The task was to find the share of C replaced by Si that brought the volume per atom of Nb2CN (Amm2) to 14.2 Å³, within 0.2 Å³. Each run was a PBE calculation done in Quantum ESPRESSO. We could only run calculations at 0, 33.3, 66.7 and 100 %, so we limited the search to these settings.

The first run, at 0 %, gave 11.2 Å³.

We had started at one end of the range, and the result there was already too low. Because no setting lay further out on that side, the search could only continue in the other direction. The next run used 66.7 % and returned 13.2 Å³.

Still short of the target, we kept going in the same direction to 100 %. The result was 14.2 Å³.

Since this was close enough to the target of 14.2 Å³, no further runs were needed.